The aim is to find the strain along [1-100] under uniaxial stress for which ZrW5N6 (P-31m) has a uniaxial stress of 2.119 GPa, to within 0.400 GPa. Calculations with PBE, carried out in the unnamed code, serve this purpose. Only the settings -1, -0.5, +0.5 and +1 % are accessible to calculation.

The first run, at -0.5 %, gives -1.990 GPa. It is known that more stretching needs more tensile stress. As the value at this stage is too low, the search proceeds to +1 %, which gives 3.950 GPa. A straight line fitted to the last two values meets the target at approximately +0.54 %. The run at +0.5 %, the setting closest to this estimate, returns 1.952 GPa. With this result the target of 2.119 GPa is met within the tolerance, and the search is complete.